Our target is a band gap of 0.93 eV for WMoO4 (Cm), within 0.02 eV. We vary the number of layers and calculate each setting with r2SCAN+D3(BJ) in the unnamed code. We treat the settings as a discrete list: 1, 2, 3 and 5 layers. A run at any value outside this list is not possible.

The first run, at 2 layers, gives 1.05 eV. Too high. With only one run we lack a direction, so we calculate at 1 layer and find 1.25 eV. The value drifts the wrong way, so we switch to the other side with 5 layers and obtain 0.93 eV. We are now within the tolerance, so no further run is needed. The search takes three runs in total.